## The share of Ba replaced by Ca at which BaTiO3 (cubic perovskite) reaches a target lattice parameter a

The question here is which share of Ba replaced by Ca sets the lattice parameter a of BaTiO3 (cubic perovskite) to 3.9666 Å, within 0.0070 Å, and we answer it with SevenNet-0 calculations in SevenNet 0.13.0. Calculations are possible at 0, 25, 50, 75 and 100 % and at no intermediate or further settings.

The first run, at 100 %, gives 3.8888 Å. A first result below the target at the outermost setting leaves only one direction open. The search therefore turns to 75 % and finds 3.9254 Å. A linear estimate from the last two runs places the target near 47 %. We run at 50 %, the closest setting available, and obtain 3.9625 Å. This lies within the tolerance of the target, so the search ends.